# Finding the biaxial strain in the (001) plane that gives TiO2 (I4_1/amd) a target strain normal to the plane

For TiO2 (I4_1/amd), we look for the biaxial strain in the (001) plane giving a strain normal to the plane of 1.61 %, accepting results within 0.40 %. The calculations use PBE in VASP 6.6.1. Calculations can be carried out only at -2.4, -1.2, +1.2 and +2.4 %, so any answer is restricted to these settings.

A first calculation at +2.4 % returns -3.16 %. Because a crystal that is stretched in a plane usually gets thinner across it and the current value is too low, the workflow selects -1.2 % as the next setting. It returns 1.87 %. This lies within the tolerance, so the search ends.